The biaxial strain in the (001) plane at which CrW3O12 (Cm) attains a prescribed mean nearest-neighbour distance

The aim is to find the biaxial strain in the (001) plane at which the mean nearest-neighbour distance of CrW3O12 (Cm) reaches 1.795 Å within 0.001 Å. Each run uses MACE-MPA-0 in MACE. Only the settings 0, +1, +2 and +3 % are available for calculation.

At +1 %, the first run yields 1.801 Å. The value is too high. The direction is not yet known, so a further run is made at +3 %. It yields 1.790 Å. From a straight line through the last two results, the target lies at about +2.1 %. The next run is at +2 % and gives 1.795 Å. This is within the tolerance. The search is complete.